Adjustment of biaxial strain in the (001) plane to obtain a given volume per atom in ScS (rock salt)

The aim is to find the biaxial strain in the (001) plane for which ScS (rock salt) has a volume per atom of 17.434 Å³, to within 0.050 Å³. Calculations with r2SCAN, carried out in VASP, serve this purpose. The set of permitted settings comprises -1, 0, +1 and +2 % and nothing beyond these.

The first run, at 0 %, gives 17.754 Å³. It is known that stretching a crystal usually gives it more volume. As the value at this stage is too high, the search proceeds to -1 %, which gives 17.450 Å³. The target is thereby reached within the tolerance, and the search closes after two runs.